# Adjusting biaxial strain in the (001) plane to reach a target mean nearest-neighbour distance in SrTiNbSnO6 (F-43m)

At which biaxial strain in the (001) plane does SrTiNbSnO6 (F-43m) have a mean nearest-neighbour distance of 2.166 Å, to within 0.001 Å? Calculations with PBE in VASP 6.6.1 are used to answer this. The available settings are -1.5, -0.75, 0, +0.75 and +1.5 %, and runs at settings in between are not possible.

Starting at 0 %, the calculation gives 2.163 Å. So far the result is too low. It is known that stretching a crystal usually moves its atoms apart. Following this, the search moves to +0.75 % and obtains 2.166 Å. That is close enough to 2.166 Å, and the search stops after two runs.